Among 10 crystals of space group P-4m2, we look for one with a density of 4.18 g/cm³ within 0.10 g/cm³. HSE06 calculations in VASP handle one candidate after the other.

The table below lists the mean atomic mass of each candidate, which is already known.

```
candidate    mean atomic mass (u)
Al3CuAs2Se2                    57
B2AsN                          28
Si3SnO8                        28
In2BiAs                       128
Ga3CuP2Te2                     74
HgPbS2                        118
Li2Mg2BiAs                     58
Zn3HgSe4                       89
MgHgTe2                       120
MgZnS2                         38
```

The search draws on a trend from earlier results: crystals of space group P-4m2 with a higher mean atomic mass mostly have a higher density.

First, we calculate Zn3HgSe4 and obtain 6.01 g/cm³.

That is too high, so the next candidate has a lower mean atomic mass: MgZnS2, at 38 u. It gives 3.00 g/cm³.

A straight line through the last two results puts the target at a mean atomic mass of about 58 u. Among the remaining candidates, Li2Mg2BiAs comes nearest (58 u), and it gives 4.27 g/cm³.

The result falls within the tolerance of the target, so this crystal is the one sought, found after three runs.